## Progress report: share of Zn replaced by Cd and the density of ZnO (zinc blende)

I am looking for the share of Zn replaced by Cd at which the density of ZnO (zinc blende) comes to 5.74 g/cm³ (within 0.04 g/cm³), using r2SCAN in the unnamed code. I can only run calculations at the following settings: 0, 25, 50, 75 and 100 %.

I started at 50 %, which gives 6.28 g/cm³.

This is too high. One run does not tell me which direction to go, so I made a second run at 75 %, which gives 6.44 g/cm³.

The last step went the wrong way, so I went to 0 % on the other side. It gives 5.73 g/cm³.

With that, the target of 5.74 g/cm³ is met within the tolerance, after three runs in total.

From interpolation between the runs, I put the exact point for 5.74 g/cm³ at about 0.9 %.